Target: an elastic constant C13 of 55.9 GPa, tolerance 3.0 GPa, among 11 crystals that contain indium. The calculations use PBEsol in Quantum ESPRESSO 7.5 and treat one candidate at a time. The table lists the volume per atom of every candidate, taken from earlier calculations.

```json
[
  {"candidate": "ScAl2InN4 (R3m)", "volume per atom (Å³)": 10.09},
  {"candidate": "AlIn3As4 (P3m1)", "volume per atom (Å³)": 26.80},
  {"candidate": "YScInN3 (I4mm)", "volume per atom (Å³)": 12.75},
  {"candidate": "AlIn2AsP2 (P3m1)", "volume per atom (Å³)": 24.47},
  {"candidate": "ScAl2InN4 (P3m1)", "volume per atom (Å³)": 12.58},
  {"candidate": "LiInSe2 (R-3m)", "volume per atom (Å³)": 21.06},
  {"candidate": "AlIn3N4 (P3m1)", "volume per atom (Å³)": 14.14},
  {"candidate": "AlIn3P4 (P3m1)", "volume per atom (Å³)": 24.03},
  {"candidate": "Al2InN3 (P3m1)", "volume per atom (Å³)": 12.04},
  {"candidate": "InBP2 (P3m1)", "volume per atom (Å³)": 17.73},
  {"candidate": "Ga2InSb2P (I-4m2)", "volume per atom (Å³)": 27.28}
]
```

Earlier results on crystals that contain indium guide the selection. Where the volume per atom is larger, the elastic constant C13 is mostly lower.

For AlIn3As4, the first candidate, the calculation gives 29.3 GPa. The value is too low. Next comes LiInSe2, with a smaller volume per atom of 21.06 Å³, and it gives 21.4 GPa. The result for LiInSe2 breaks the expected trend and moves away from the target, so more than the volume per atom counts. Since the value is too low, we choose AlIn3N4, whose volume per atom is smaller at 14.14 Å³. Its result is 96.9 GPa. By a straight line through the last two results, the target lies near a volume per atom of 17.90 Å³. Closest among those left is InBP2 with 17.73 Å³, and it gives 55.1 GPa. That is within the tolerance, so this crystal is the one sought. The search stops here.